The question was which of 9 crystals with the wurtzite structure had a minimum direct gap of 5.0 eV, within 0.2 eV. We calculated the minimum direct gap one candidate at a time, with G0W0@PBE in VASP 6.6.1. Before these calculations, the structures were relaxed with r2SCAN. The table below lists the known mean atomic mass of each candidate.

```
candidate  mean atomic mass (u)
CdS                        72.2
GaN                        41.9
SiC                        20.0
ZnSe                       72.2
BN                         12.4
BP                         20.9
AlAs                       51.0
AlN                        20.5
SiSn                       73.4
```

The choice followed earlier results for crystals with the wurtzite structure. In these, the minimum direct gap was mostly smaller where the mean atomic mass was higher.

The search began with BP, which gave 3.6 eV. Too low. The next candidate needed a lower mean atomic mass. BN had 12.4 u and gave 10.2 eV. We drew a straight line through the last two results. It reached the target at a mean atomic mass of about 19.1 u. The closest remaining candidate was SiC (20.0 u). It gave 5.0 eV. That was within the tolerance, so this crystal was the one sought. No more crystals were tried.